### A search for maximum atomic spin moment among crystals of space group C2/c

Here we search 12 crystals of space group C2/c for a maximum atomic spin moment of 2.117 μB, to within 0.100 μB. Each candidate is calculated in turn with PBEsol, using the unnamed code.

The table below shows each candidate's volume per atom, as found in earlier calculations.

| candidate | volume per atom (Å³) |
|---|---|
| AlCo2Cu | 11.25 |
| Fe4B3 | 8.25 |
| FeTeO4F | 14.18 |
| SrCoGe2O6 | 12.37 |
| FeSO4F | 12.06 |
| Co4B3 | 8.03 |
| FeNi | 10.81 |
| Cr2F5 | 12.61 |
| Fe5B2 | 9.24 |
| LiMn2O3 | 9.25 |
| Mn5B2 | 9.09 |
| CoCu3 | 11.09 |

The choice is guided by a trend seen earlier for crystals of space group C2/c: those with a larger volume per atom tend to have a larger maximum atomic spin moment.

1. Candidate one is Mn5B2, and it gives 1.041 μB.
2. Too low, so the next pick has a larger volume per atom. That is FeNi, at 10.81 Å³, and it comes out at 2.528 μB.
3. Too high, so the next pick has a smaller volume per atom. That is LiMn2O3, at 9.25 Å³, and it comes out at 3.632 μB.
4. Against the rule of thumb, LiMn2O3 took the result further from the target. Clearly volume per atom is not the whole story, and we continue. Being too high, the result points towards a smaller volume per atom, so Fe5B2 is tried next. Its volume per atom is 9.24 Å³, and it yields 2.146 μB.

This crystal fits the target, and the search ends here.